At which pressure does the volume per atom of YZrHf2 (P-6m2) reach 23.135 Å³, within 0.020 Å³? This was determined by vdW-DF-C09 calculations in SIESTA. Runs can be carried out at 0, 0.5, 1 and 1.5 GPa and at no other settings.

The value obtained at 0 GPa, the starting point, is 23.521 Å³. The result up to this point is too high. Given that pressure lowers the volume per atom, the setting 1 GPa is taken next, and it gives 23.269 Å³.

From a linear estimate based on the last two runs, about 1.53 GPa is expected to give the target. The calculation is therefore run at 1.5 GPa and returns 23.144 Å³. This agrees with the target of 23.135 Å³ within the tolerance, and the search ends after three runs.